# Search over shear strain between [100] and [001] for a chosen mean nearest-neighbour distance of Fe4Co3Ni (P4/mmm)

For Fe4Co3Ni (P4/mmm), the shear strain between [100] and [001] giving a mean nearest-neighbour distance of 2.439 Å, to within 0.001 Å, was sought through a series of calculations with PET-OMat-S in UPET. Calculations could be carried out only at 0, +1.12, +2.25 and +3.38 %.

A first calculation at +1.12 % yielded 2.448 Å.
The result exceeded the target, but one run alone did not indicate the direction. A second run at 0 % gave 2.457 Å.
The straight line through the two most recent results crossed the target near +2.2 %. At +2.25 %, the nearest available setting, the result was 2.439 Å.
The result lay within the tolerance around the target of 2.439 Å, so no further run was made.